**Finding the biaxial strain in the (0001) plane that gives GaInSeS (R3m) its target minimum direct gap**

At which biaxial strain in the (0001) plane does the minimum direct gap of GaInSeS (R3m) hit 0.99 eV, within 0.03 eV? We find out by running r2SCAN+rVV10 calculations in VASP 6.6.1. The geometries were taken as relaxed with PBE+D3(BJ), a different method from the one used for these results. The choice is restricted to the settings we can actually run, which are -1.6, -0.8, 0, +0.8 and +1.6 %.

First up is 0 %, giving 1.16 eV. Too high so far. One run is not enough to know which way to go, so a second one at +0.8 % follows, giving 0.98 eV. Good enough: it is inside the tolerance band around 0.99 eV, so no further runs are needed. For the record, an interpolation between runs puts exactly 0.99 eV at about +0.756 %.